### The biaxial strain in the (0001) plane required for a target mean nearest-neighbour distance of GeTe (R3m)

For GeTe (R3m), the biaxial strain in the (0001) plane is sought at which the mean nearest-neighbour distance comes to 2.8153 Å within 0.0030 Å. The runs use LDA in VASP 6.6.1. Calculations are available only at the following settings: -2, -1, 0, +1 and +2 %.

A first run is made at +1 %. It gives 2.8309 Å. The result is too high, and because stretching a crystal usually moves its atoms apart, the next setting is −1 %. It yields 2.8023 Å. A straight line through the last two runs reaches the target at about −0.1 %. The nearest available setting, 0 %, gives 2.8169 Å. With this value inside the tolerance, the search is complete after three runs.